Using LDA in VASP 6.6.1, the formation energy of 10 crystals that contain aluminium is calculated one at a time until one comes to -3.43 eV/atom, within 0.10 eV/atom.

For reference, these are the mean nearest-neighbour distances of the candidates, known from earlier calculations:

```
candidate   structure  mean nearest-neighbour distance (Å)
La2AlRuO6       Fm-3m                                2.026
ZnAlGaS4          I-4                                2.263
Al3SbAsP         P3m1                                2.436
LaAlO3            R-3                                1.982
ScAlO3            R3c                                1.898
Al3B3Sb2N4         Cm                                1.735
YSc6AlN8           Pm                                2.166
Al2PN            P3m1                                2.013
Nb4AlRuC2       P-3m1                                2.310
TaAlAgIr        F-43m                                2.714
```

In earlier results for crystals that contain aluminium, the ones with a larger mean nearest-neighbour distance were mostly also the ones with a higher formation energy, and that guided the order of the search.

I started with TaAlAgIr, which gave -0.29 eV/atom. Since the result is above the target, I moved to a smaller mean nearest-neighbour distance and took La2AlRuO6 (2.026 Å), which gave -3.09 eV/atom. A linear estimate from the last two results points to a mean nearest-neighbour distance of about 1.942 Å. I took LaAlO3, the nearest of those left with 1.982 Å, and got -3.47 eV/atom. Since that is close enough to -3.43 eV/atom, this crystal is the one the search was meant to find, and the search ends after three runs.